# Which biaxial strain in the (100) plane brings CuAg2Sn (P2_1/m) to the target density?

We want the biaxial strain in the (100) plane that brings the density of CuAg2Sn (P2_1/m) to 10.189 g/cm³, allowing 0.020 g/cm³ either way. Calculations with LDA in VASP 6.6.1 settle this. We can only run the calculation at 0, +1.5, +3 and +4.5 %.

The starting point is +4.5 %, with a result of 9.871 g/cm³. The value so far is too low. Since stretching a crystal usually lowers its density, the next setting to try is +1.5 %, which gave 10.063 g/cm³. Following a straight line through the last two runs, the target falls at about -0.5 %. So the next run is at 0 %, the nearest available setting, giving 10.176 g/cm³. That is inside the tolerance for a target of 10.189 g/cm³, so we stop after three runs.